Aim of this series: the shear strain between [0001] and [1-100] giving ZrRuN2 (R-3m) a maximum zone-centre phonon frequency without LO shift of 643.49 cm⁻¹ within 2.00 cm⁻¹, found from runs with PBEsol in VASP 6.6.1. Settings available for the runs: 0, +1.2, +2.4 and +3.6 %. Nothing in between could be run.

Started at 0 %. Result: 600.93 cm⁻¹. The first run had used a setting at one end of the range, and its result was too low. Only settings on one side were left, so +1.2 % came next. It gave 612.19 cm⁻¹. A straight line through the last two runs reached the target at about +4.5 %. The nearest available setting was +3.6 %, which gave 642.61 cm⁻¹. The search ended here, since the result was inside the tolerance. Total: three runs.